Using SevenNet-l3i5 in SevenNet, we calculate the bulk modulus of 9 crystals of space group P2/m that contain sulfur one at a time until we find one at 191 GPa, within 4 GPa. The table below lists the formation energy of each candidate, taken from earlier calculations.

```
candidate  formation energy (eV/atom)
ReMoC2S2                         0.45
FeRuS4                          −0.48
MgSnPb4S6                       −0.64
LiScNbS4                        −1.37
LiScTaS4                        −1.39
CsLuSeS                         −1.75
Sn6Se5S                         −0.43
Ge6Se5S                         −0.20
ZnHgPb6S8                       −0.47
```

Within crystals of space group P2/m that contain sulfur, earlier results link a higher formation energy to a higher bulk modulus in most cases. This relation shapes the choice of candidates.

We started with LiScTaS4, which gives 43 GPa.

That is too low, so the next candidate should have a higher formation energy. We chose ReMoC2S2, whose formation energy is 0.45 eV/atom, and it gives 191 GPa.

This crystal meets the target within the tolerance, so no further candidates were needed after two runs.